**What pressure gives ZrHf7C8 (C2/m) the lattice parameter a we want?**

The aim is to find the pressure that gives ZrHf7C8 (C2/m) a lattice parameter a of 10.3948 Å, within 0.0070 Å. This is worked out with a series of calculations using PBE in GPAW 26.7.0. Only 0, 2.5, 5 and 10 GPa are available as settings for the runs.

A first calculation at 0 GPa yields 10.4278 Å.

Physics gives a clear hint here, since pressure usually shortens the lattice parameters. As the value so far is too high, the next step is 2.5 GPa, which yields 10.3921 Å. This meets the target of 10.3948 Å within the tolerance, so no further runs are needed. In all, the search took two runs.